Using LDA in FLEUR, we calculated the band gap of one candidate at a time, looking among 12 crystals that contain sulfur for a value of 0.34 eV within 0.08 eV. All crystal structures had been relaxed beforehand with HSE06. For every candidate, the mean atomic mass had been known beforehand. The table below gave it.

| candidate | mean atomic mass (u) |
|---|---|
| Sn4TeSeS6 (R3m) | 72.8 |
| SnS2 (Fd-3m) | 60.9 |
| AlGaAg2S4 (P3m1) | 55.1 |
| GaCuTeS (Cc) | 73.2 |
| MgCdS2 (P3m1) | 50.2 |
| MgZnS2 (P3m1) | 38.5 |
| ZnAg2SnS4 (I-4) | 66.0 |
| CdS (zinc blende) | 72.2 |
| AlAgS2 (P3m1) | 49.7 |
| AlAgSeS (I2_12_12_1) | 61.5 |
| ZnCuAgSnS4 (I-4) | 60.5 |
| MgS (zinc blende) | 28.2 |

The choice was guided by earlier results for crystals that contain sulfur: among them, a higher mean atomic mass mostly came with a smaller band gap.

1. For the first candidate, MgCdS2, the calculation gave 1.71 eV.
2. The last value exceeded the target, so CdS, with its higher mean atomic mass of 72.2 u, was calculated next, giving 0.80 eV.
3. Being too high, the result led to the choice of GaCuTeS, a crystal with a higher mean atomic mass of 73.2 u, which yielded 0.41 eV.

With the value inside the tolerance around the target of 0.34 eV, this crystal was the answer, found after three runs.